To find a minimum direct gap of 1.041 eV within 0.060 eV among 13 crystals of space group P3m1 that contain phosphorus, candidates are calculated one at a time with WC in FLEUR MaX-R8.1. All crystal structures were relaxed beforehand with PBEsol. Each candidate's mean atomic mass, already known, is listed in the table.

| candidate | mean atomic mass (u) |
|---|---|
| AlBP2 | 24.93 |
| Ga3As2P | 65.00 |
| AlGa2AsP2 | 50.55 |
| Ga3AsP2 | 57.67 |
| Al2SbP | 51.67 |
| Al2BP3 | 26.28 |
| AlGaBP3 | 33.41 |
| Ca2PCl | 36.65 |
| GaBSbP | 58.32 |
| GaInBP3 | 48.05 |
| Ga2InP3 | 57.86 |
| Al2InP3 | 43.62 |
| GaInP2 | 61.62 |

Since earlier results for crystals of space group P3m1 that contain phosphorus show that a higher mean atomic mass mostly goes with a smaller minimum direct gap, the choice follows this trend.

We start with AlBP2, whose minimum direct gap comes out as 1.223 eV. Being too high, the result calls for a higher mean atomic mass. Al2BP3, with 26.28 u, gives 1.206 eV. The value exceeds the target, so AlGaBP3, with a higher mean atomic mass of 33.41 u, comes next and gives 1.066 eV. This crystal matches the target of 1.041 eV within tolerance and is the one sought, found after three runs.